Our goal: tune the pressure until the Fermi velocity of TiMoCN (R3m) comes to 5.58 ×10⁵ m/s, to within 0.01 ×10⁵ m/s. Each run is an r2SCAN calculation done in VASP. Keep in mind that runs are possible only at 0, 3, 6 and 9 GPa, and at no other setting.

A first run at 0 GPa gives 5.51 ×10⁵ m/s. Starting at the edge of the available settings gave a value below what we want. Nothing lies past that edge, so the search can only continue inward, with 6 GPa. That run gives 5.64 ×10⁵ m/s.

Putting a straight line through the last two results puts the target at roughly 3.2 GPa. The closest setting is 3 GPa, and there we get 5.58 ×10⁵ m/s. This is close enough to 5.58 ×10⁵ m/s, and we can stop after three runs.